This search looks for the biaxial strain in the (11-20) plane at which the maximum zone-centre phonon frequency without LO shift of CdS (wurtzite) equals 296 cm⁻¹, to within 1 cm⁻¹. All runs are done with PBEsol in VASP. Only -2.4, -1.2, 0, +1.2 and +2.4 % are possible as settings for the runs.

A first run at -2.4 % gives 303 cm⁻¹. The first run used a setting at one end of the range, and its result was too high. Only settings on one side of it remain. The next run uses -1.2 % and gives 300 cm⁻¹. A straight line through the last two points crosses the target at about +0.4 %. Of the available settings, 0 % is nearest. It gives 296 cm⁻¹. This is within the tolerance, and the search ends after three runs.

Below is a summary of all the runs, kept in the order in which they were done.

```
strain (%),"max. phonon at Γ, no LO shift (cm⁻¹)"
-2.4,303
-1.2,300
0,296
```